## Crystals of space group Pc that contain oxygen: selection by density

Which of 11 crystals of space group Pc that contain oxygen has a density of 7.62 g/cm³, within 0.20 g/cm³? The density is calculated for one candidate at a time with PBE in Quantum ESPRESSO.

The known mean atomic masses of the candidates are as follows.

```
candidate  mean atomic mass (u)
LuTaO4                       70
TaAlO4                       45
HfTiO4                       48
Na2MgSiO4                    20
ZrHfO4                       56
SiGeO4                       27
ZrNbO4                       41
TiVO4                        27
Na2ZnSiO4                    25
NaLiAl2O4                    18
ZrTiO4                       34
```

In earlier results for crystals of space group Pc that contain oxygen, those with a higher mean atomic mass have mostly shown a higher density. The search makes use of this.

The search begins with LuTaO4, which gives 9.56 g/cm³. With the result above the target, ZrHfO4 follows, having a mean atomic mass of 56 u, which is lower. Its result is 7.80 g/cm³. That result is within the tolerance, and this crystal is therefore the one sought.